Which biaxial strain in the (0001) plane gives the wanted density for Al2O3 (R-3c)

The density of Al2O3 (R-3c) should come to 4.28 g/cm³, within 0.01 g/cm³. The question is which biaxial strain in the (0001) plane achieves this. Runs with rigid-ion Morse in LAMMPS are used to find out. The search is limited to -3.6, -2.4, -1.2 and 0 %. Runs cannot be made at any other setting.

At -2.4 %, the first calculation gives 4.20 g/cm³.

The value so far is too low. It is known that stretching a crystal usually lowers its density. The next setting is therefore -3.6 %. It gives 4.28 g/cm³.

This is within the tolerance. The search ends.